Calculations with PBEsol in Quantum ESPRESSO 7.5 were used to find the thickness of a film with (11-20) faces that brings the work function of ZrNbCN (R3m) to 3.57 eV within 0.01 eV. The computed settings are restricted to 4.8, 6.4, 8 and 9.6 Å.

At 8 Å, the first calculation yields 3.30 eV.

The result lies below the target. A second run at 4.8 Å, needed to establish the direction, gives 3.57 eV.

The deviation from the target of 3.57 eV is within the tolerance, and the search ends after two runs.